**Films with (11-20) faces: screening by surface energy**

Search among 13 films with (11-20) faces for a surface energy of 1.17 J/m², tolerance 0.09 J/m². Each candidate run separately with PBEsol in Quantum ESPRESSO.

Mean nearest-neighbour distance of the candidates, from earlier calculations:

| candidate | crystal structure | film | mean nearest-neighbour distance (Å) |
|---|---|---|---|
| Ag2F(11-20) | CdI2 type | 5.9 Å | 2.41 |
| La2CuAgSi2(11-20) | P-6m2 | 8.5 Å | 2.60 |
| GaIn4SbAs4(11-20) | R3m | 4.3 Å | 2.56 |
| MgSe(11-20) | wurtzite | 10.5 Å | 2.53 |
| GaIn2AsP2(11-20) | P3m1 | 4.1 Å | 2.42 |
| Al2Co(11-20) | CdI2 type | 4.1 Å | 2.37 |
| Ti2CO(11-20) | R-3m | 7.5 Å | 2.04 |
| CaAlAs(11-20) | P3m1 | 9.9 Å | 2.66 |
| TaMoCN(11-20) | P-6m2 | 5.8 Å | 2.05 |
| VSiC2(11-20) | P3m1 | 6.2 Å | 1.84 |
| V2SiC(11-20) | R-3m | 5.7 Å | 2.08 |
| Cd2NF(11-20) | R-3m | 6.9 Å | 2.25 |
| BaTl2(11-20) | P6_3/mmc | 10.5 Å | 3.27 |

We pick using a trend seen before in films with (11-20) faces. Those with a larger mean nearest-neighbour distance mostly have a lower surface energy. The trend is not assumed beyond films with (11-20) faces.

Began with Al2Co(11-20), which gives 1.76 J/m². The value is too high. With a larger mean nearest-neighbour distance of 2.60 Å, La2CuAgSi2(11-20) is next and gives 1.32 J/m². Linear estimate: mean nearest-neighbour distance near 2.68 Å. Nearest remaining candidate is CaAlAs(11-20), at 2.66 Å. Got 0.79 J/m². Search stopped. The results so far and the search rule say the wanted crystal should have a mean nearest-neighbour distance between 2.60 Å and 2.66 Å. No untried candidate falls in that range. Closest result: La2CuAgSi2(11-20), with 1.32 J/m².